**Finding the strain along [010] under uniaxial stress that gives W3MoSe8 (Pmm2) a set band gap**

For W3MoSe8 (Pmm2), we search for the strain along [010] under uniaxial stress that brings the band gap to 1.087 eV. A result within 0.030 eV counts as a match. The method is GFN1-xTB, and the program is tblite 0.8.0. Only the following settings are possible for the runs: -3, -1.5, 0, +1.5 and +3 %.

The first run is at 0 %. It gives 1.198 eV.

The result is too high. One run is not enough to show the direction. So we also run at −3 %, which gives 0.893 eV.

From the last two runs, a straight line puts the target near −1.1 %. We use −1.5 %, which is nearest. This gives 1.080 eV.

This result is within the tolerance. The search took three runs in total.